Tuning the uniaxial stress of Si3SnC4 (P-43m) by strain along [111] under uniaxial stress

The search concerns Si3SnC4 (P-43m) and asks which strain along [111] under uniaxial stress brings its uniaxial stress to -5.48 GPa, within 0.60 GPa. The answer is obtained from GFN1-xTB calculations in tblite. Calculations are available only at -1.6, -0.8, +0.8 and +1.6 %.

The search begins at -0.8 %, where the result is -2.88 GPa.

The value obtained so far is too high. Since more stretching needs more tensile stress, the next setting is -1.6 %, which gives -5.82 GPa.

This is within the tolerance of the target, and the search ends here.